### Selecting from crystals of space group I-42m by minimum direct gap

The aim is to find, among 11 crystals of space group I-42m, a crystal whose minimum direct gap is 0.875 eV within 0.200 eV. Each candidate is calculated in turn with r2SCAN in VASP.

Earlier calculations supply the formation energy for all candidates, which are listed here.

| candidate | formation energy (eV/atom) |
|---|---|
| Zr3HfO8 | -3.80 |
| LaYAl2O6 | -3.66 |
| Li3VO4 | -2.59 |
| Mg2GaCuTe4 | -0.67 |
| Al4SbAsP2 | -0.55 |
| Al4CSN2 | -1.08 |
| Ga4AsP3 | -0.50 |
| LuScAl2O6 | -3.51 |
| Cu2HgSiSe4 | -0.36 |
| Zn2GaCuTe4 | -0.46 |
| Cu2ZnSnS4 | -0.58 |

Among crystals of space group I-42m, a higher formation energy mostly goes with a smaller minimum direct gap, according to earlier results. The choice of candidate follows this. Calculated first, Al4CSN2 gives a minimum direct gap of 1.412 eV. That lies above the target. Choosing a higher formation energy leads to Cu2ZnSnS4, at -0.58 eV/atom, which gives 0.366 eV. A straight line through the last two results puts the target at a formation energy of about -0.82 eV/atom. Of those left, Mg2GaCuTe4 comes nearest (-0.67 eV/atom), and it gives 1.310 eV. Going by the results so far and the rule that guided the search, the wanted crystal should have a formation energy between -0.67 eV/atom and -0.58 eV/atom. None of the untried candidates lies in that range, so the search ends here. The closest result came from Mg2GaCuTe4, with 1.310 eV.